# Solution: picking one of the films with (001) faces that contain copper with a set work function

Using LDA in CP2K, candidates among 11 films with (001) faces that contain copper are calculated one by one until one has a work function within 0.03 eV of 3.97 eV. The mean nearest-neighbour distance of each candidate is known from earlier calculations:

```
candidate       crystal structure                     film  mean nearest-neighbour distance (Å)
InNi3CuSn(001)                  –  13 Å, In at the surface                                 2.46
AlNi3CuSn(001)                  –  13 Å, Al at the surface                                 2.40
Ni3CuSiSn(001)                  –  13 Å, Si at the surface                                 2.37
TiCu(001)                  P4/nmm                   17.5 Å                                 2.54
MgZnCuO3(001)                   –   9 Å, Cu at the surface                                 2.01
CuSe2(001)                   Pa-3                    9.1 Å                                 2.40
TiCu2(001)                   Cmcm                    8.7 Å                                 2.52
Cu(001)                       fcc                   10.7 Å                                 2.48
Ni3CuSn2(001)                   –  13 Å, Sn at the surface                                 2.46
CuS2(001)                    Pa-3                   11.4 Å                                 2.14
Ni2Cu3(001)                  C2/m                    7.9 Å                                 2.38
```

Guide for the choice: in earlier results for films with (001) faces that contain copper, the work function is mostly smaller where the mean nearest-neighbour distance is larger.

The search begins with Ni2Cu3(001), which gives 4.84 eV. Since the value is too high, the search moves to a larger mean nearest-neighbour distance. The choice is TiCu(001) (2.54 Å), which gives 3.96 eV. Here the crystal meets the target of 3.97 eV, and no further candidates need checking.